**The share of Ti replaced by Hf that gives TiN (rock salt) a chosen Debye temperature**

The Debye temperature of TiN (rock salt) should come to 975 K, within 20 K. The share of Ti replaced by Hf that achieves this is sought with LDA in VASP. The available settings are 0, 25, 50, 75 and 100 %, and nothing in between can be run.

Run one: 75 %, giving 583 K.

The value falls short of the target. To find the direction, a second run is made at 50 %. Result: 656 K.

The change helped but did not suffice. At 0 %, further along, the value is 981 K.

This lies within the tolerance. Done in three runs.

Between the runs, exactly 975 K would fall near 0.9 %.